The target was a volume per atom of 9.692 Å³ for AlCuO2 (P6_3/mmc), within 0.030 Å³, reached by varying the biaxial strain in the (11-20) plane. The calculations used PBEsol in VASP. Runs were possible only at -3.6, -2.4, -1.2 and 0 %.

A first calculation at 0 % returned 9.927 Å³. The last value came out too high. As stretching a crystal usually gives it more volume, the appropriate side was clear, and -1.2 % produced 9.760 Å³.

The result moved toward the target but fell short. A run further on, at -3.6 %, gave 9.452 Å³. Results at -3.6 % and -1.2 % lay above and below the target, so -2.4 % was chosen next, giving 9.602 Å³. Results for the neighbouring settings -2.4 % and -1.2 % fell on either side of 9.692 Å³, both outside the tolerance, so no setting was found. Interpolating linearly gave about -1.7 %. The closest run was -1.2 %, with 9.760 Å³.